Goal: a transverse strain of 0.07 % for LiH (rock salt), within 0.02 %, by adjusting the strain along [111] under uniaxial stress. All runs use PET-OMAD-S in UPET. In this workflow I am limited to the settings -1.6, -0.8, +0.8 and +1.6 %.

At +0.8 %, the first calculation yields -0.10 %. So far the result has been too low. A crystal that is stretched in one direction usually shrinks across it, which is why I chose -0.8 % for the next run. The result was 0.08 %.

The search is complete after two runs, as the result falls within the tolerance. Exactly 0.07 % would lie at about -0.711 %, interpolated between the runs.